The question is at which biaxial strain in the (0001) plane the band gap of GaN (wurtzite) reaches 3.08 eV, within 0.03 eV. I answered it with GLLB-SC calculations in GPAW 26.7.0. The atomic positions and cells were relaxed with PBEsol first, and the calculations here were run on those structures. For reference, the setup only allows runs at 0, +1, +2 and +3 %.

The first run, at 0 %, gives 3.23 eV.
That first value was too high, and because it came from the setting at the edge of the range, there's just one direction left to try. +2 % came next and gave 2.89 eV.
From the last two runs, a linear estimate gives about +0.9 %. The next run is at +1 %, the closest setting available, and it gives 3.08 eV.
This one is inside the tolerance, which ends the search.